This section searches 12 crystals of three elements for a band gap of 5.210 eV, within 0.200 eV. Calculations are done individually with GPAW, using RPBE. All calculations used geometries relaxed beforehand with LDA. The table below gives the mean atomic mass for each candidate.

```
candidate  structure  mean atomic mass (u)
Si2GeO6           C2                 24.98
Sn2AsI          R-3m                109.81
LuFe4P12        Im-3                 45.30
Li2AgBi        Pm-3m                 82.68
MgGeO3           R-3                 28.99
MnGeO4          Cmmm                 31.93
Co3NiSi8        Cmmm                 38.35
Rb4BrCl3        Pmmm                 66.02
Si2CO6            C2                 18.24
TiFe2C       Heusler                 42.89
MgGe2O4         Imma                 33.37
MgSn2O4         Imma                 46.53
```

For crystals of three elements, earlier results indicate that a higher mean atomic mass mostly goes with a smaller band gap. The next candidate is chosen on this basis.

Li2AgBi is calculated first and gives 0.000 eV.

Since the value is below the target, MgGeO3 is chosen next for its lower mean atomic mass of 28.99 u. It yields 4.269 eV.

The result falls short of the target. The next candidate has a lower mean atomic mass: Si2CO6 (18.24 u), which gives 6.699 eV.

From a straight line through the two most recent results, the target lies at a mean atomic mass of about 24.83 u. The next run is therefore Si2GeO6 (mean atomic mass 24.98 u), giving 5.144 eV.

This crystal is the one sought, and the search ends.